Calculations with PBE, carried out in VASP, are used to find the biaxial strain in the (100) plane at which YScInN3 (I4mm) has a minimum direct gap of 0.663 eV, to within 0.010 eV. At settings other than -3, -2, -1 and 0 %, no runs could be done.

The calculation at 0 % serves as a starting point and gives 0.696 eV. Since the search began at an end of the range and the result there is too high, only one side of the range is left to examine. The calculation at -2 % gives 0.576 eV. By a linear estimate based on the last two runs, the target lies at about -0.5 %. The next run is therefore at -1 %, with the result 0.638 eV. No available setting meets the tolerance. The target of 0.663 eV lies between the results for the neighbouring settings -1 % and 0 %, of which -1 % comes closer, at 0.638 eV. A straight line through the two results reaches the target near -0.6 %.